Using ABINIT at the LDA level, we searched for the biaxial strain in the (111) plane giving SrS (rock salt) a volume per atom of 26.911 Å³, within 0.060 Å³. Only 0, +1.5, +3 and +4.5 % can be used as settings for the runs.

At 0 % the result is 25.708 Å³. The current value is too low. As stretching a crystal usually gives it more volume, +3 % is the sensible next step, and it gives 26.556 Å³.

Drawing a straight line through the last two results suggests about +4.3 %. The nearest setting we can use is +4.5 %, giving 26.948 Å³. This is close enough to 26.911 Å³, and the search ends after three runs.